# Finding the pressure that gives AlSbP2Br2 (P2/m) the wanted density

In this exercise, the pressure is varied until the density of AlSbP2Br2 (P2/m) lies within 0.020 g/cm³ of 4.699 g/cm³. The density is calculated with PBEsol in VASP. Runs can only be set up at the following settings: 0, 1, 2, 3 and 4 GPa.

A first calculation at 0 GPa yields 4.392 g/cm³.

So far the result is too low, and it is known that pressure raises the density. The search therefore continues with 2 GPa and obtains 4.597 g/cm³.

Next, a linear estimate from the last two runs gives about 3.0 GPa, so the run is made at 3 GPa. It gives 4.689 g/cm³.

Since this is within the tolerance, no further runs are needed. In total the search took three runs.